Using VASP with LDA, we change the pressure for BeSe (zinc blende) until its Poisson's ratio lies within 0.003 of 0.271. Runs can be done only at 0, 4, 8 and 12 GPa.

The first run, at 0 GPa, gives 0.226.
An extreme setting was tried first. Its result falls short of the target, which leaves settings on one side only. Next: 8 GPa, with 0.270.
The result is close enough to 0.271, and the search ends here.